Search for a prescribed longitudinal speed of sound among crystals of space group R3

Which of 12 crystals of space group R3 has a longitudinal speed of sound of 9.359 km/s, within 0.100 km/s? We calculate the longitudinal speed of sound one candidate at a time with SevenNet-l3i5 in SevenNet 0.13.0. Each candidate's mean atomic mass is available beforehand:

```
candidate    mean atomic mass (u)
MgIn2GeO6                    42.3
LaLuAl2O6                    46.4
Mg2GeSnSe6                   71.4
Sc2AlInO6                    32.8
ScGa3O6                      35.0
In2GeSnO6                    51.7
Mg2GeSnS6                    43.2
LiTi2SbS6                    41.7
VAl6GaO12                    23.7
ScIn5N6                      58.6
Al3GaIn4S12                  49.7
ScIn3O6                      48.5
```

Earlier results for crystals of space group R3 show that a higher mean atomic mass mostly goes with a lower longitudinal speed of sound, which guides the choice. We start with LaLuAl2O6, whose longitudinal speed of sound comes out as 6.390 km/s. To raise the result, the next candidate has a lower mean atomic mass: VAl6GaO12 at 23.7 u, yielding 9.351 km/s. This crystal is the one sought, and the search ends.